For WSeS (single layer), the strain along a shortest lattice vector under uniaxial stress giving a minimum direct gap of 1.85 eV within 0.01 eV is located by calculations with LAK in VASP. The geometries used here had been relaxed with PBE. Runs can be performed at 0, +0.75, +1.5 and +2.25 %, and at no other setting.

The search starts at +2.25 %, with a result of 1.72 eV.

The first run used the extreme setting at one end of the available range, and its value was already too low. Only settings on one side of it could therefore raise the value, and the next run used +1.5 %, which gave 1.76 eV.

A straight line through the last two runs reaches the target at about −0.19 %. The nearest available setting is 0 %, which gives 1.85 eV.

The result agrees with the target of 1.85 eV within the tolerance, so no further runs were made.